Our aim is an ionisation energy of 5.5 eV for MoSe2 (single layer), within 0.1 eV. The setting to vary is the share of Se replaced by S, and each run is a PBE calculation in VASP 6.6.1. Runs can be done at 0, 33.3, 66.7 and 100 %, but not at any setting in between or beyond.

The first run, at 100 %, gives 5.9 eV.

The value from the first run, taken at one end of the settings, is too high. Settings on one side are all that is left to try. Next comes 33.3 %, giving 5.5 eV. This lies within the tolerance, and we stop here after two runs.